Here 9 crystals that contain titanium are searched for a maximum zone-centre phonon frequency without LO shift of 839.78 cm⁻¹, within 20.00 cm⁻¹, with one candidate at a time calculated by PET-OMat-S in UPET 0.3.1. The mean nearest-neighbour distance of each candidate is known from earlier calculations and is listed below.

```
candidate          mean nearest-neighbour distance (Å)
Ti3Si3N8 (R3)                                     1.79
TiTaVSi3 (Imm2)                                   2.49
Ti2VMoO8 (Cmm2)                                   1.95
Ti2MnFe (P4/mmm)                                  2.57
HfTi3N2 (Amm2)                                    2.11
Ti4AlCoN2 (P-6m2)                                 2.24
TiTaAg2 (P4/mmm)                                  2.85
TiIn3O6 (R3)                                      2.08
TiSnSe2S2 (Cm)                                    2.50
```

Since earlier results for crystals that contain titanium show a larger mean nearest-neighbour distance mostly going with a lower maximum zone-centre phonon frequency without LO shift, the candidates are chosen accordingly. Calculated first, TiTaVSi3 gives 392.53 cm⁻¹. That is too low, so a crystal with a smaller mean nearest-neighbour distance comes next: Ti3Si3N8, whose mean nearest-neighbour distance is 1.79 Å. It gives 854.78 cm⁻¹. The crystal thus meets the target within the tolerance, and the search ended.